Which of these 11 films with (010) faces that contain molybdenum has a surface energy of 2.87 J/m², within 0.09 J/m²? We calculate the surface energy one candidate at a time with PET-OMat-S in UPET 0.3.1.

Earlier calculations give the mean nearest-neighbour distance of each candidate. The table below lists them.

\begin{tabular}{lrrr}
\hline
candidate & crystal structure & film & mean nearest-neighbour distance (Å) \\
\hline
MoCS(010) & Cmc2\_1 & 10.1 Å & 1.8818 \\
NbMo(010) & Cmmm & 4.6 Å & 2.6613 \\
HfMoP2(010) & Imm2 & 5.1 Å & 2.4493 \\
InMoO4(010) & Cmmm & 10.2 Å & 2.0125 \\
MoSi2C3(010) & Imm2 & 4.8 Å & 1.8243 \\
W2MoSi4Ge2(010) & C2/m & 4.6 Å & 2.5351 \\
Ta2WMo2(010) & Fmmm & 9.1 Å & 2.7139 \\
Ta2Mo2AsP3(010) & Cm & 5.0 Å & 2.4408 \\
TaWMoP3(010) & Amm2 & 4.9 Å & 2.4356 \\
W2Mo(010) & Fmmm & 6.7 Å & 2.6827 \\
Ta2NbWMo2(010) & Cmm2 & 9.2 Å & 2.7292 \\
\hline
\end{tabular}

For films with (010) faces that contain molybdenum, earlier results point to a pattern: when the mean nearest-neighbour distance is larger, the surface energy is mostly higher as well. We choose candidates with that in mind. We start with HfMoP2(010): 2.13 J/m². The result falls short, so we pick W2Mo(010), whose mean nearest-neighbour distance is larger at 2.6827 Å. We get 3.09 J/m². Drawing a line through the last two points, the target sits near a mean nearest-neighbour distance of 2.6292 Å. NbMo(010) comes closest with 2.6613 Å and gives 2.37 J/m². So here is where the search ends. Going by the results so far and the rule we searched with, the crystal we want should have a mean nearest-neighbour distance between 2.6613 Å and 2.6827 Å. None of the untried candidates falls in that window. The closest we got was W2Mo(010), at 3.09 J/m².